## Sr2Zr2P3Cl3 (Amm2): setting the mean nearest-neighbour distance by pressure

At which pressure does the mean nearest-neighbour distance of Sr2Zr2P3Cl3 (Amm2) reach 2.6749 Å, within 0.0020 Å? We answer this with PBE calculations in SIESTA 5.4.2. Settings available for runs: 0, 0.5, 1 and 2 GPa. Intermediate values are not covered.

The first run, at 2 GPa, gives 2.6520 Å. The value so far is too low. Since pressure usually brings the atoms closer together, the next setting is 0.5 GPa, which gives 2.6738 Å. This meets the target of 2.6749 Å within tolerance, and the search ends after two runs in total.